Which of 13 crystals that contain tin has an effective electron mass of 0.204 mₑ, within 0.020 mₑ? We calculate the effective electron mass for one candidate at a time with LDA in VASP. Before the calculations, each structure was relaxed using PBEsol.

The table below lists the band gap of each candidate from earlier calculations.

| candidate | structure | band gap (eV) |
|---|---|---|
| Ge2SnN4 | P2_1/m | 1.156 |
| Cd4SnS6 | Cc | 0.953 |
| Zr2SnO6 | C2 | 3.662 |
| BaSrZrSnO6 | Pmmm | 3.552 |
| BaSnP2O8 | C2/m | 3.890 |
| Ge3Sn3N8 | Pm | 0.785 |
| Si3Ge2SnN8 | C2/m | 1.233 |
| Sn3N4 | P31c | 0.300 |
| Mg2Sn2SeS3 | Pm | 0.341 |
| SiSnC2 | P6_3mc | 1.594 |
| Sr2ZrSnO6 | I4/m | 4.077 |
| SnO2 | P2_1/c | 0.459 |
| MgCdGeSnO6 | R3 | 1.608 |

Within crystals that contain tin, earlier results show that the effective electron mass is mostly larger when the band gap is larger. Candidates are chosen with this in mind. We start with BaSnP2O8 and obtain an effective electron mass of 0.634 mₑ. This is too high, so the next candidate has a smaller band gap: Ge2SnN4, with 1.156 eV. It gives 0.195 mₑ. The result matches the target of 0.204 mₑ, so this is the crystal sought. The search ends after two runs.